This section reports on a search for the biaxial strain in the (110) plane at which PbF2 (fluorite) attains a static permittivity of 27.8, with a tolerance of 0.2. All runs use PBEsol in Quantum ESPRESSO. Calculations can be carried out only at the following settings: -1.6, -0.8, 0 and +0.8 %.

The initial run was made at 0 % and produced 29.5.

The result lies above the target. Since one run alone does not indicate the direction of change, a further calculation was performed at -1.6 %. It gave 26.5.

A straight line through the last two runs reaches the target at about -0.91 %. The nearest available setting is -0.8 %, which gave 27.8.

This lies within the tolerance of the target, and the search is concluded after three runs.